This section describes a search for the biaxial strain in the (001) plane that brings the strain normal to the plane of Mg2SeS (P-4m2) to 2.3 %, within a tolerance of 0.3 %. All runs used PBEsol in the unnamed plane-wave code. Only the settings -2, -1, +1 and +2 % are accessible in these calculations.

Starting at +1 %, we obtain -1.5 %. Our value is too low. We know that a crystal that is stretched in a plane usually gets thinner across it, so the next setting to try is -1 %, and it yields 1.4 %. The linear estimate based on the last two runs is about -1.6 %. At -2 %, the nearest setting available, the result is 2.8 %. The search ends without a setting that satisfies the tolerance. Although the target of 2.3 % falls between the results at -2 % and -1 %, both miss it by more than the tolerance. The nearer result is that of -2 %, at 2.8 %, and interpolating linearly gives about -1.6 %.